# Dependence of the density of Al2GaInP4 (R3m) on the biaxial strain in the (0001) plane and search for a target value

The question addressed here is which biaxial strain in the (0001) plane yields a density of 3.538 g/cm³ for Al2GaInP4 (R3m), within 0.008 g/cm³. It is answered by PET-OMAD-S calculations in UPET 0.3.1. Runs are possible at -3, -2, -1 and 0 % only, and no other settings were considered.

A first run at -2 % gives 3.594 g/cm³. Because stretching a crystal usually lowers its density, and the current value is too high, the search was moved to 0 %. There, 3.492 g/cm³ was obtained. A linear estimate from the last two runs places the target at about -0.9 %. The calculation is therefore performed at -1 %, the closest available setting, and yields 3.542 g/cm³. This is within the tolerance of the target, 3.538 g/cm³, and the search was ended after three runs.